I want the share of Ir replaced by Rh at which Ir (fcc) has a mean nearest-neighbour distance of 2.6813 Å, to within 0.0020 Å. The runs are PBEsol calculations in Quantum ESPRESSO. The settings available to me are 0, 25, 50, 75 and 100 %, and no others.

First run at 25 %: 2.6993 Å. The value is above the target, but one point is not enough to know which way to go. At 75 % I get 2.6824 Å. Close enough to 2.6813 Å. I stop the search after two runs.